Task: find the pressure at which the density of K3Bi (Fm-3m) reaches 3.616 g/cm³, within 0.020 g/cm³. We answer this with MACE-MPA-0 calculations in MACE. The available settings are 0, 0.5, 1 and 1.5 GPa. No other values can be used.

The first run is at 0 GPa. It gives 3.376 g/cm³.

So far the result is too low. We use a known fact here: pressure raises the density. This points to 1 GPa, which gives 3.618 g/cm³.

That meets the target of 3.616 g/cm³. No more runs are needed.

By interpolation between the runs, the value 3.616 g/cm³ lies at about 0.992 GPa.